At what biaxial strain in the (001) plane does Zn3CdO4 (Cm) attain a volume per atom of 12.851 Å³, to within 0.010 Å³? Calculations with PBEsol+D3 in SIESTA 5.4.2 are used to answer this. Calculations are available only at the following settings: 0, +1.2, +2.4 and +3.6 %.

The initial setting is 0 %. This gives 12.681 Å³. The result up to this point is too low. Given that stretching a crystal usually gives it more volume, the setting +1.2 % is examined next. It gives 12.768 Å³. A linear estimate from the two latest runs gives approximately +2.3 %. The nearest available setting is +2.4 %, where the result is 12.846 Å³. This value satisfies the tolerance, and the search therefore ends.